The pressure at which the lattice parameter b of Ti4CN3 (Pmmm) equals 4.253 Å within 0.003 Å is sought. Calculations are carried out with MACE-MPA-0 in MACE. Runs are restricted to the settings 0, 3, 6, 9 and 12 GPa.

The first run is made at 0 GPa and gives 4.260 Å.

Because pressure usually shortens the lattice parameters and the current value is too high, 3 GPa is chosen for the next run. It yields 4.244 Å.

No setting meets the tolerance. The target of 4.253 Å lies between the results for the neighbouring settings 0 GPa and 3 GPa, but neither result is close enough. The closest is 0 GPa, with 4.260 Å. A straight line between the two results reaches the target at about 1.3 GPa.